Tuning the volume per atom of SiSn (Cm) by biaxial strain in the (001) plane

The aim is to find the biaxial strain in the (001) plane at which the volume per atom of SiSn (Cm) reaches 26.30 Å³, within 0.04 Å³. This is determined with PET-OMAD-S calculations in UPET 0.3.1. Runs are available at -1.5, -0.75, 0, +0.75 and +1.5 % and at no intermediate or further settings.

A first run at 0 % results in 26.51 Å³.

The result so far is too high. Since stretching a crystal usually gives it more volume, the next run used -0.75 %, which gave 26.30 Å³. This meets the target within the tolerance. The search stops here, with two runs made in total.